Goal: a band gap of 1.744 eV for InBiSe3 (single layer), within 0.010 eV, by choosing the biaxial strain in its plane. Method: HSE06, run in VASP. These calculations use structures that were relaxed with PBEsol. Runs are available only at 0, +0.75, +1.5 and +3 %.

The starting point is 0 %. There the value is 1.869 eV. The first run used an extreme setting. Its value is too high. Only settings on one side remain. The next run uses +1.5 %. It gives 1.743 eV.

This falls within the tolerance. No further runs are needed. To hit exactly 1.744 eV, interpolation suggests a setting of about +1.488 %.